### Which of the crystals of space group P4/mmm that contain oxygen has the wanted density of states near the Fermi level

The question was which of 11 crystals of space group P4/mmm that contain oxygen reaches a density of states near the Fermi level of 0.387 states/eV per atom within 0.010 states/eV per atom, and we answered it by calculating one candidate at a time with TPSS in VASP 6.6.1. From earlier calculations, the candidates have the following values of volume per atom.

```json
[
  {"candidate": "Sr2TiRuO6", "volume per atom (Å³)": 12.2},
  {"candidate": "BaTaAsO2", "volume per atom (Å³)": 18.1},
  {"candidate": "La2TiRuO6", "volume per atom (Å³)": 12.4},
  {"candidate": "Sr2TiNbO6", "volume per atom (Å³)": 12.7},
  {"candidate": "K2ZrWO6", "volume per atom (Å³)": 13.5},
  {"candidate": "K2WSnO6", "volume per atom (Å³)": 13.1},
  {"candidate": "ZrNbPb2O6", "volume per atom (Å³)": 14.1},
  {"candidate": "Sr2TiIrO6", "volume per atom (Å³)": 12.3},
  {"candidate": "Ba2TaBiO6", "volume per atom (Å³)": 16.0},
  {"candidate": "TaRuPb2O6", "volume per atom (Å³)": 13.0},
  {"candidate": "BaTaPO2", "volume per atom (Å³)": 17.3}
]
```

For crystals of space group P4/mmm that contain oxygen, earlier results show a lower density of states near the Fermi level mostly where the volume per atom is larger, so this trend guides the search. For TaRuPb2O6, the first candidate, the density of states near the Fermi level is 0.244 states/eV per atom. The result is under the target, so the next choice was Sr2TiRuO6, with its smaller volume per atom of 12.2 Å³. It gives 0.379 states/eV per atom. The target, 0.387 states/eV per atom, is thus matched within the tolerance, and the search ends with this crystal after two runs.